The question here is at which biaxial strain in the (001) plane the volume per atom of Zr2SO3 (Pmm2) reaches 17.059 Å³, within 0.020 Å³, and we answer it with PBE calculations in VASP. The settings open to us are -2, -1, 0, +1 and +2 %, and no runs are possible in between.

A first run at 0 % comes out at 16.947 Å³. Our current value is too low. Physics points the way here: stretching a crystal usually gives it more volume. Following that, we moved to +1 % and obtained 17.064 Å³. This meets the tolerance, and the search is finished.